Search for the share of Cu replaced by Ag that brings the maximum zone-centre vibration frequency of CuI (zinc blende) to 142.8 cm⁻¹, within 2.0 cm⁻¹, using PBEsol calculations in VASP. Possible settings for the runs: 0, 25, 50, 75 and 100 % only.

Starting at 0 % gives 155.6 cm⁻¹. An end setting was used first and its value is too high. Only one side is left to search, and 25 % comes next, with 151.0 cm⁻¹. Drawing a straight line through the last two points puts the target near 70 %. The closest setting on offer is 75 %. Result: 139.4 cm⁻¹. The last two runs, joined by a straight line, meet the target at roughly 60 %. Using 50 %, the nearest available, gives 144.1 cm⁻¹. Inside the tolerance, so search finished. Total: four runs.